# Target mean nearest-neighbour distance for Ta3NbO10 (Amm2): scan of share of Ta replaced by V

Which share of Ta replaced by V gives Ta3NbO10 (Amm2) a mean nearest-neighbour distance of 1.7588 Å within 0.0060 Å? Runs with PET-OMat-S in UPET answer this. Runs are possible only at 0, 33.3, 66.7 and 100 %.

First run at 66.7 % gives 1.8030 Å. The value is too high, and the direction is not yet known. A second run at 0 % gives 1.8853 Å.

That step moved away from the target. At 100 %, on the other side, the result is 1.7560 Å. That matches 1.7588 Å within tolerance, and the search stops here, after three runs. Exactly 1.7588 Å lies at about 98.0 %, interpolated between runs.